Among 10 sheets that contain tellurium, a crystal with a minimum direct gap of 1.08 eV within 0.05 eV is sought. The candidates are calculated one after another with r2SCAN+D3(BJ) in the unnamed plane-wave code.

Earlier calculations provide the mean nearest-neighbour distance for each candidate, as summarized below.

| candidate | form | mean nearest-neighbour distance (Å) |
|---|---|---|
| Bi2Te3 | 3 layers | 3.0955 |
| GaTeCl | single layer | 2.3251 |
| InSbTe2Se | single layer | 2.9219 |
| Al2GaTe3 | 2 layers | 2.5743 |
| Bi4Sb2Te9 | 2 layers | 3.0517 |
| ZrHf2Te2S4 | 2 layers | 2.6131 |
| In4TeSeS2 | 2 layers | 2.5823 |
| GeBiTe3 | 4 layers | 2.6683 |
| Sb4Te3Se2S | single layer | 2.8721 |
| ScAsTeSe2 | single layer | 2.7313 |

The choice of candidates was guided by earlier results for sheets that contain tellurium, according to which those with a larger mean nearest-neighbour distance mostly show a smaller minimum direct gap.

The first crystal examined is GaTeCl, and its minimum direct gap is 2.90 eV. To lower the result, a crystal with a larger mean nearest-neighbour distance is selected: InSbTe2Se (2.9219 Å). Its calculation yields 0.96 eV. Linear estimation based on the previous two results points to a mean nearest-neighbour distance of about 2.8850 Å. Accordingly, Sb4Te3Se2S, with 2.8721 Å, is calculated next, giving 1.07 eV. This crystal meets the target within the tolerance and is thus the one being looked for.